The aim is to find the biaxial strain in the (100) plane that gives GaCuW2O8 (C2/c) a volume per atom of 10.79 Å³, to within 0.02 Å³. We run calculations with PBEsol in VASP to find it. The runs are limited to -2, -1, 0, +1 and +2 %.

The first result, at −1 %, is 10.59 Å³.

The result was too low, so the setting had to change. From physics, stretching a crystal usually gives it more volume. This points to 0 %, which gave 10.69 Å³.

A straight line through the last two runs reaches the target at about +1.0 %. The nearest setting we can use is +1 %. It gives 10.79 Å³.

So the target of 10.79 Å³ is met within the tolerance. It took three runs.